For ScInN2 (C2/m), the task is to find the biaxial strain in the (001) plane at which the density equals 6.452 g/cm³ to within 0.008 g/cm³. The runs below are PET-MAD-S 1.6 calculations done in UPET. Keep in mind that the settings are fixed in advance. Only -1, -0.5, 0, +0.5 and +1 % can be used.

We start at +0.5 %. This gives 6.488 g/cm³.

To correct a value that is too high, we use the fact that stretching a crystal usually lowers its density. This leads to +1 %, and the run gives 6.447 g/cm³. This is within the tolerance, so the search ends after two runs.